The question is which strain along [0001] under uniaxial stress brings the density of ZnGeN2 (R3m) to 5.689 g/cm³, within 0.007 g/cm³. It is answered with PBE in CP2K 2026.2. The data set covers -2, -1, 0, +1 and +2 % and no other settings.

The search begins at +1 %, with a result of 5.651 g/cm³. Because stretching a crystal usually lowers its density, a value that is too low calls for a move to −1 %. The run with −1 % gives 5.722 g/cm³. A straight line through the last two runs reaches the target at about −0.1 %. The nearest available setting is 0 %. It gives 5.686 g/cm³. The target is met within the tolerance. The search ends after three runs.